Which of 13 crystals that contain boron has a minimum direct gap of 3.660 eV, within 0.100 eV? Minimum direct gap is calculated for one candidate at a time with HSE03 in VASP. Input structures: relaxed with PBEsol. Each candidate is listed with its known mean atomic mass.

| candidate | structure | mean atomic mass (u) |
|---|---|---|
| ScBN2 | R3m | 20.95 |
| Mg2VBO6 | R3 | 20.64 |
| Ga2BAs3 | P3m1 | 62.50 |
| B2PN | R3m | 16.65 |
| GaBAs2 | R3m | 57.59 |
| Ga2InB2P5 | I-4m2 | 43.08 |
| Al2InBN4 | P3m1 | 29.45 |
| Ca2VBO6 | R3 | 23.79 |
| VBe2BO6 | R3 | 17.58 |
| GaB2PN2 | I-4m2 | 25.06 |
| AlB2AsP2 | Imm2 | 30.91 |
| BN | wurtzite | 12.41 |
| AlGaBAs3 | P3m1 | 55.38 |

Earlier results for crystals that contain boron show that those with a higher mean atomic mass mostly have a smaller minimum direct gap. This guides the choice of candidates. The first candidate is AlB2AsP2. Its minimum direct gap is 0.829 eV. Too low. Next candidate with a lower mean atomic mass: BN (12.41 u), result 9.684 eV. A straight line through the last two results puts the target at a mean atomic mass of about 25.00 u. Of the candidates left, GaB2PN2 comes nearest, at 25.06 u, and it gives 1.640 eV. Fitting a straight line to the last two points gives a mean atomic mass of about 21.88 u. ScBN2, at 20.95 u, is the nearest match left. It yields 3.656 eV. The crystal sought has been found, after four runs.